Candidates for a target density of states near the Fermi level among crystals that contain titanium

The search covers 10 crystals that contain titanium. Target: a density of states near the Fermi level of 1.11 states/eV per atom, tolerance 0.02 states/eV per atom. Each candidate is calculated separately with PBE in SIESTA 5.4.2. Volume per atom for each candidate, from earlier calculations:

```
candidate          volume per atom (Å³)
TiAlCoIr (Pmmm)                   13.62
ScTiC2 (R-3m)                     11.41
TiFeSb2O6 (Pmm2)                  13.83
TiC (P6_3/mmc)                    12.17
Zr2HfTiN4 (I-4m2)                 11.55
Ti3InC (Pm-3m)                    15.42
Ti3Al4Mo3 (Amm2)                  16.02
TiTa5N3 (Cm)                      13.31
Ti2TaNbSi4 (Pmmm)                 15.43
TiAl (R-3m)                       16.85
```

For crystals that contain titanium, earlier results show that those with a larger volume per atom mostly have a higher density of states near the Fermi level. The next candidate is chosen on this basis.

1. Starting with TiC, the calculated density of states near the Fermi level is 0.13 states/eV per atom.
2. The last value is too low. Moving to a larger volume per atom, the next candidate is TiAl, with 16.85 Å³. It gives 1.12 states/eV per atom.

This crystal is the one sought. The search is complete.